## A target shear modulus among crystals of space group P-4m2

We search 16 crystals of space group P-4m2 for a shear modulus of 48 GPa, within 1 GPa, calculating one candidate after another with SevenNet-0 as implemented in SevenNet 0.13.0.

Earlier calculations give the mean nearest-neighbour distance of each candidate, as listed below.

\begin{tabular}{lr}
\hline
candidate & mean nearest-neighbour distance (Å) \\
\hline
Ni2CuAg3Sn2 & 2.7532 \\
Fe2Co3Pt3 & 2.6110 \\
Rb3K3Cu2O2 & 2.9563 \\
ZrNbO4 & 2.0629 \\
Mg2SeS & 2.5105 \\
In2SbP & 2.6821 \\
Zr2HfNbO8 & 2.0739 \\
Be2Fe2CoNiSi2 & 2.3273 \\
Ga2AsP & 2.4158 \\
Al2WMo5 & 2.5588 \\
GaInP2 & 2.4474 \\
Si7Sn & 2.3918 \\
GaIn2Cu3Se6 & 2.4764 \\
FeNi3Pd3Pt & 2.6352 \\
Mn2NiCuBiSb & 2.6207 \\
ZrHf3Se8 & 2.7302 \\
\hline
\end{tabular}

Looking at earlier results for crystals of space group P-4m2, a larger mean nearest-neighbour distance usually comes with a lower shear modulus. The search makes use of this.

We begin with In2SbP, whose shear modulus comes out as 13 GPa.

Since the result is below the target, the next candidate should have a smaller mean nearest-neighbour distance. We pick Be2Fe2CoNiSi2 (2.3273 Å), which gives 48 GPa.

That makes it the crystal the search was after, and it ends after two runs.